Screening crystals that contain lithium by elastic constant C44

We have 13 crystals that contain lithium and want the one whose elastic constant C44 is 69 GPa, give or take 4 GPa. Using SevenNet-0 in SevenNet 0.13.0, we compute the elastic constant C44 candidate by candidate. From earlier calculations we already know the formation energy of each candidate:

```
candidate          formation energy (eV/atom)
LiScRhSb (F-43m)                       -0.827
LiSc4Pb (P-6m2)                        -0.125
LiSbSe2 (R-3m)                         -0.642
CaLi4CdGe2 (R-3m)                      -0.358
LiMn2Te4 (spinel)                      -0.283
Li2GaBC2 (P-6m2)                        0.296
Li2TaSbO6 (R3)                         -2.218
Li6Ga5Cd (P3m1)                        -0.311
Li2NbBiO6 (R-3)                        -1.835
Li7TiO6 (R3)                           -2.069
Li2TaPO6 (R-3)                         -2.327
LiGa2Ir (Heusler)                      -0.514
LiGa2AgO4 (P3m1)                       -1.421
```

We can use a trend from earlier results. For crystals that contain lithium, the elastic constant C44 is mostly lower where the formation energy is higher.

The first candidate is LiSc4Pb, and its elastic constant C44 comes out as 8 GPa.

The value is too low. Going to a lower formation energy, the next candidate is LiGa2AgO4 at -1.421 eV/atom, giving 16 GPa.

That is too low, so next we take a crystal with a lower formation energy: Li2TaPO6, whose formation energy is -2.327 eV/atom. It gives 140 GPa.

A linear estimate from the last two results points to a formation energy of roughly -1.808 eV/atom. The closest remaining candidate is Li2NbBiO6, at -1.835 eV/atom, which gives 68 GPa.

Close enough to 69 GPa. This crystal is the one we were after.